At what biaxial strain in the (001) plane is the basal-plane product of resistivity and mean free path of YSe (rock salt) equal to 10.6 ×10⁻¹⁶ Ω m², within 0.1 ×10⁻¹⁶ Ω m²? We settle this with r2SCAN calculations in the unnamed code. Only the settings -2, -1, +1 and +2 % can actually be computed here.

The first run, at −2 %, gives 10.3 ×10⁻¹⁶ Ω m². We started at the edge of the range and landed too low. From here the search can only go one way, so we try +1 %. This gives 11.0 ×10⁻¹⁶ Ω m². A linear estimate from the last two points puts the target near −0.7 %, so we run at −1 %, the closest setting, and get 10.6 ×10⁻¹⁶ Ω m². That meets the target, so we stop after three runs.